Which of 8 crystals that contain silicon has a cohesive energy of 4.27 eV/atom, to within 0.02 eV/atom? We calculate the cohesive energy with PBEsol in VASP 6.6.1, one candidate at a time. Note for reference: the atomic positions and cells were relaxed with r2SCAN+D3(BJ) before these calculations were run.

As a guide, the following table lists the mean atomic mass of each candidate, which is known beforehand.

| candidate | structure | mean atomic mass (u) |
|---|---|---|
| SiSe2 | CdI2 type | 62.01 |
| SiS2 | CdI2 type | 30.74 |
| SiS2 | Ibam | 30.74 |
| SiSeS | P2/m | 46.37 |
| SiTeS | Ima2 | 62.58 |
| SiO2 | CdI2 type | 20.03 |
| Si2TeS3 | Cm | 46.66 |
| SiS2 | P4_2/nmc | 30.74 |

We choose with a rule drawn from earlier results for crystals that contain silicon: a higher mean atomic mass mostly means a lower cohesive energy.

We calculate SiS2 (CdI2 type) first and obtain 4.54 eV/atom.

Too high. The next candidate, SiSeS, has a higher mean atomic mass (46.37 u) and gives 4.27 eV/atom.

That matches 4.27 eV/atom within the tolerance, so this crystal is the one sought, found after two runs.